Problem: at which pressure does the maximum atomic spin moment of Ti2Al5Co (P4/mmm) reach 0.76 μB, within 0.01 μB? We answer this with calculations using PBEsol in VASP 6.6.1. Runs are possible only at the settings 0, 1.5, 3 and 4.5 GPa.

The first run is at 4.5 GPa. It gives 0.67 μB.

A first result below the target at the outermost setting leaves only one direction open. The search therefore turns to 1.5 GPa and finds 0.76 μB. The value matches the target within the tolerance. The search is complete after two runs.